**Search for a target formation energy among crystals that contain strontium**

This section identifies which of 12 crystals that contain strontium has a formation energy of -0.712 eV/atom, within 0.100 eV/atom. The formation energy is calculated for one candidate at a time with PBE in CP2K 2026.2. Earlier calculations give the mean nearest-neighbour distance of each candidate, as listed in the following table.

```
candidate            mean nearest-neighbour distance (Å)
BaSrTi2O6 (Cm)                                      2.05
BaSr3Zr4O12 (Pm)                                    2.22
Sr2Zr2Sb3Cl3 (Amm2)                                 2.86
SrNi2Ge2 (I4/mmm)                                   2.58
SrPbPI (Pmm2)                                       2.92
Sr2TlAsI2 (P-6m2)                                   3.35
Sr2ZrTiO6 (P4/mbm)                                  2.14
Sr2MgWO6 (Fm-3m)                                    2.12
Sr2LiReO6 (Fm-3m)                                   2.09
SrAu4P2 (R-3m)                                      2.66
Sr2IN (R-3m)                                        2.88
BaSrHfRuO6 (F-43m)                                  2.20
```

In earlier work on crystals that contain strontium, crystals with a larger mean nearest-neighbour distance were mostly found to have a higher formation energy. The search uses this tendency to select candidates.

For the first candidate, BaSrHfRuO6, the calculation gives -2.603 eV/atom.

The value lies below the target. The search therefore moves to SrPbPI, with a larger mean nearest-neighbour distance of 2.92 Å, and obtains -0.724 eV/atom.

This crystal is therefore the one sought, and the search ends.